In this example, the question is which of 12 crystals of space group P3m1 that contain tellurium has a Debye temperature of 148 K, within 4 K. We calculate the Debye temperature for one candidate at a time, using PBEsol in the unnamed code. We already know the mean atomic mass of all candidates. It is listed below.

| candidate | mean atomic mass (u) |
|---|---|
| Zn3HgTe2Se2 | 101.23 |
| Zn5CdTe3Se3 | 88.25 |
| Pb6Te2Se3S | 147.28 |
| MgCd3Te2Se2 | 96.83 |
| Cd4TeSe3 | 101.77 |
| Cd2Hg2Te3Se | 135.97 |
| Zn3TeSeS | 72.46 |
| MgZn5Te5S | 85.11 |
| Zn4TeSe3 | 78.25 |
| Cd3Te2Se | 111.90 |
| MgHgTe2 | 120.02 |
| Hg4TeSe3 | 145.86 |

Here a trend helps: among crystals of space group P3m1 that contain tellurium, a higher mean atomic mass mostly goes with a lower Debye temperature, according to earlier results. This guides which candidate to try next.

1. To start, we calculate Zn5CdTe3Se3 and obtain 216 K.
2. That is too high, so next is a crystal with a higher mean atomic mass: MgHgTe2, at 120.02 u. It gives 148 K.

This crystal matches the target, which ends the search after two runs.